Which of the point defects in crystals that contain aluminium reaches the wanted maximum gap near the Fermi level

The aim here is to find which of 11 point defects in crystals that contain aluminium has a maximum gap near the Fermi level of 1.21 eV within 0.10 eV, calculating the maximum gap near the Fermi level with LDA in CP2K 2026.2 for one candidate at a time.

Earlier calculations give the distance to the site's neighbours of every candidate, and these values are collected in the following table.

| candidate | crystal structure | defect | mean distance to neighbours (Å) |
|---|---|---|---|
| Al2GaIn2Sb5 | Cm | 25% Hg | 2.756 |
| Al2InAsP2 | Cm | 12.5% Se | 2.593 |
| Al2SbAs | C222 | Si-doped, cell of 24 atoms | 2.520 |
| AlBN2 | C222 | 25% Si, +3% biaxial strain in the (110) plane | 1.777 |
| AlGaO3 | Cm | 25% Sn | 2.135 |
| GaAl3N4 | Pm | Sc-doped, cell of 32 atoms | 2.024 |
| AlGa3P4 | P3m1 | 8.33% Si | 2.272 |
| Al2Ga2AsP3 | Amm2 | 25% Cd | 2.470 |
| AlGaAsP | Pmm2 | In-doped, cell of 32 atoms | 2.534 |
| Sc2Al2InN5 | R3m | 20% O | 2.200 |
| ZnAl2O4 | spinel | 12.5% Si | 1.809 |

The choice of candidates was guided by a trend seen earlier for point defects in crystals that contain aluminium: where the distance to the site's neighbours is larger, the maximum gap near the Fermi level is mostly smaller. The first candidate is Sc-doped GaAl3N4, whose maximum gap near the Fermi level comes out as 3.66 eV. To bring the value down, the search moves to a larger distance to the site's neighbours and takes Al2GaIn2Sb5 with 25% Hg (2.756 Å), which gives 0.25 eV. Drawing a straight line through the last two points gives a distance to the site's neighbours of roughly 2.550 Å for the target, and the nearest remaining candidate, In-doped AlGaAsP (2.534 Å), yields 1.19 eV. The value is close enough to 1.21 eV to identify this crystal as the one sought, after three runs.